Goal: find the biaxial strain in the (100) plane at which the density of TaPt3Se2S6 (P2/m) reaches 8.28 g/cm³, within 0.01 g/cm³. Calculated with PBE+D3(BJ) in VASP. The available settings are -2, -1, 0, +1 and +2 %. Nothing in between can be run.

First calculation at 0 % gives 8.17 g/cm³.

The result is too low. From physics, stretching a crystal usually lowers its density. So the search goes to -1 %. It gives 8.22 g/cm³.

From a straight line through the last two results: about -2.2 %. Nearest setting, -2 %, gives 8.28 g/cm³.

That is within the tolerance. We stop here.